Among 10 crystals of space group P2_1/c, you look for a band gap of 4.5 eV, with a tolerance of 0.2 eV. The calculations run one by one in the unnamed plane-wave code with r2SCAN+rVV10.

Earlier calculations give the mean nearest-neighbour distance for every candidate. We collect these values in the following table.

| candidate | mean nearest-neighbour distance (Å) |
|---|---|
| TiO2 | 1.91 |
| PbHCl2 | 1.98 |
| HgP4 | 2.24 |
| ZrO2 | 2.09 |
| PdSeS | 2.28 |
| OsAsS | 2.34 |
| ZnH6C2 | 1.19 |
| HfO2 | 2.07 |
| CoP2 | 2.19 |
| SiS2 | 2.13 |

Earlier results for crystals of space group P2_1/c show that a larger mean nearest-neighbour distance mostly goes with a smaller band gap. We use this to choose the next candidate. For PbHCl2, the first candidate, you obtain 1.0 eV. Since the value falls short of the target, ZnH6C2 comes next, with a smaller mean nearest-neighbour distance of 1.19 Å. It gives 4.6 eV. That matches the target of 4.5 eV, and the search ends after two runs.